The task is to find, among 12 crystals of space group C2/m, a crystal whose formation energy is -2.6558 eV/atom to within 0.1000 eV/atom. I run r2SCAN calculations in the unnamed plane-wave code for one candidate after another.

The table shows the mean nearest-neighbour distance of the candidates, taken from earlier calculations.

```
candidate,mean nearest-neighbour distance (Å)
Ti2FeSe2S2,2.39
Hf2V2WMo,2.75
Na2Cu2TeO6,2.01
TaV2MoC4,2.09
Zr2V2WMo,2.77
Ca2Ge3O8,1.94
TaNbO5,1.93
ZrGeO4,1.84
Mg6Te5Se,2.87
CoW7,2.70
Ti2SiGe,2.61
Ti2V2WMo,2.67
```

For crystals of space group C2/m, earlier results suggest that the formation energy is mostly higher where the mean nearest-neighbour distance is larger. I let this guide the search.

My first calculation is for Ca2Ge3O8, and it gives -2.3639 eV/atom.

That is too high, so I turn to a crystal with a smaller mean nearest-neighbour distance: ZrGeO4, whose mean nearest-neighbour distance is 1.84 Å. It gives -2.6699 eV/atom.

ZrGeO4 meets the target with -2.6699 eV/atom, after two runs.